We sought the crystal among 15 crystals of space group C2/m whose maximum zone-centre phonon frequency without LO shift is 662 cm⁻¹, within 30 cm⁻¹. The maximum zone-centre phonon frequency without LO shift was calculated for one candidate at a time with PET-MAD-S 1.6 in UPET 0.3.1.

The following table reports, for each candidate, the volume per atom obtained in earlier calculations.

```
candidate,volume per atom (Å³)
W2SiGeO8,9.743
Zr5HfN6,12.079
Nb2WMo2,16.673
NbW2Mo3,16.164
Zr5C2N3,12.515
Cd5PbTe6,29.235
TiNbN2,10.148
WMoN2,9.993
Tl2BiSbTe4,34.964
SiSn3Se8,25.410
Ta2Nb2Mo2C3,13.430
AlCuIr,13.214
Sn6Te3Se2S,29.402
Sn7Se5S2,26.649
Sr4AlSbO8,13.646
```

For crystals of space group C2/m, earlier results indicate that the maximum zone-centre phonon frequency without LO shift is mostly lower where the volume per atom is larger. The choice of candidates follows this trend.

We started with TiNbN2, which gave 606 cm⁻¹. Since the value was below the target, we chose a crystal with a smaller volume per atom. The choice was W2SiGeO8, at 9.743 Å³, which gave 849 cm⁻¹. The last result exceeded the target. We therefore moved to a larger volume per atom and calculated WMoN2 (9.993 Å³), obtaining 634 cm⁻¹. It is therefore the crystal that was looked for. The search required three runs.